Problem: find the biaxial strain in the (001) plane for which the volume per atom of Ti2N (I4_1/amd) equals 12.208 Å³ within a tolerance of 0.010 Å³. Calculations use GFN1-xTB in tblite. Consider only -2.4, -1.6, -0.8 and 0 %, since runs at any other setting are not possible here.

The run at 0 % returns 12.248 Å³. With the value too high, the next setting is chosen on the side indicated by the fact that stretching a crystal usually gives it more volume. This is −0.8 %, and the result is 12.181 Å³. The target 12.208 Å³ is bracketed by the adjacent settings −0.8 % and 0 %, but no setting gives a result within the tolerance. Of the two, −0.8 % is closer, at 12.181 Å³. A linear estimate places the target at about −0.48 %.